The task is to find, among 15 crystals with the antifluorite structure, a crystal whose maximum zone-centre phonon frequency without LO shift lies within 10.00 cm⁻¹ of 281.15 cm⁻¹. Candidates are calculated one after the other with PBEsol in Quantum ESPRESSO 7.5. Earlier calculations give the following volume per atom for each of the candidates.

| candidate | volume per atom (Å³) |
|---|---|
| Zn2Pb | 22.8 |
| Al2Ir | 16.6 |
| Sn2C | 20.4 |
| In2Pt | 21.4 |
| Hg2Ge | 23.7 |
| Al2Cu | 15.6 |
| Rb2Se | 41.8 |
| Al2Pd | 17.0 |
| Mg2C | 13.3 |
| Ca2Pb | 35.5 |
| Ga2Pd | 17.1 |
| Al2Co | 14.6 |
| Al2Rh | 16.4 |
| Be2B | 7.9 |
| Li2Se | 17.5 |

Since earlier results for crystals with the antifluorite structure show that those with a larger volume per atom mostly have a lower maximum zone-centre phonon frequency without LO shift, the volume per atom of each candidate offered a guide to where its maximum zone-centre phonon frequency without LO shift would lie.

The search starts with Ga2Pd, which gives a maximum zone-centre phonon frequency without LO shift of 182.55 cm⁻¹. This is below the target, and Al2Co is chosen next for its smaller volume per atom of 14.6 Å³. It yields 332.91 cm⁻¹. The last two results, joined by a straight line, point to a volume per atom of about 15.5 Å³. Running Al2Cu (15.6 Å³), the nearest remaining, gives 287.89 cm⁻¹. This is the crystal sought, since its result meets the target of 281.15 cm⁻¹.